### Selecting from crystals of three elements by elastic constant C11

We look among 10 crystals of three elements for one whose elastic constant C11 equals 102.06 GPa to within 7.00 GPa. Each candidate in turn receives a PBE+D3(BJ) calculation in CP2K. Previous calculations provide the mean nearest-neighbour distance of all candidates, and the following table summarizes them.

```
candidate                  mean nearest-neighbour distance (Å)
CsBiO2 (R-3m)                                            2.626
Al2GaSb3 (P3m1)                                          2.667
Sr3BiP (Pm-3m)                                           3.101
GaAlN2 (P-4m2)                                           1.910
Cd2AsCl (R3m)                                            2.625
Cd2AsCl (P3m1)                                           2.627
CsPbI3 (cubic perovskite)                                3.432
KBiO3 (cubic perovskite)                                 2.323
LaInTe3 (P3m1)                                           2.951
Ca2LiIn (Heusler)                                        3.297
```

The choice of the next candidate follows a trend seen in earlier results for crystals of three elements: a larger mean nearest-neighbour distance mostly comes with a lower elastic constant C11.

For KBiO3, our first candidate, the calculation yields 224.72 GPa.

We are above the target and move to LaInTe3, whose mean nearest-neighbour distance of 2.951 Å is larger. This gives 49.62 GPa.

Drawing a straight line through the two latest results, we expect the target at a mean nearest-neighbour distance of roughly 2.763 Å. Al2GaSb3, with 2.667 Å, lies nearest among the rest. It yields 98.82 GPa.

This is the crystal the search looks for, and the search ends after three runs.